We have 13 crystals that contain silicon and want one whose mean nearest-neighbour distance is 2.6332 Å, plus or minus 0.0400 Å. One candidate at a time, we calculate it with WC in SIESTA.

Here's the mean atomic mass of each candidate, known before we start.

| candidate | mean atomic mass (u) |
|---|---|
| SnSiO4 (P-3m1) | 35.13 |
| Si5Ge6Sn (Cm) | 57.91 |
| Mg8SiGe3 (Pm-3m) | 36.70 |
| ScInSi2O7 (C2) | 29.81 |
| Si9Ge (I-4) | 32.54 |
| Pd2Si (P-62m) | 80.31 |
| W3Mo2Si10 (Fmmm) | 68.28 |
| Si6GeSn (P3m1) | 44.98 |
| ZrCuSiP (P4/nmm) | 53.46 |
| ZrTiSi2 (Pmmm) | 48.82 |
| Si3Ge3N8 (Pm) | 29.59 |
| Si5Sn3 (P-43m) | 62.07 |
| HfTi3Si2Ge2 (Pmm2) | 65.44 |

The choice is guided by earlier results for crystals that contain silicon, in which a higher mean atomic mass mostly came with a larger mean nearest-neighbour distance. First we calculate ZrCuSiP. The result is 2.5095 Å. Too low. We go to a higher mean atomic mass and take Si5Ge6Sn, whose mean atomic mass is 57.91 u. That gives 2.4265 Å. The rule of thumb doesn't hold for Si5Ge6Sn: the result got further from the target, so other things matter besides the mean atomic mass. Since that's too low, we look for a higher mean atomic mass. For W3Mo2Si10 the mean atomic mass is 68.28 u, and the result is 2.6008 Å. That is within the tolerance, so this crystal is the one we were looking for, found after three runs.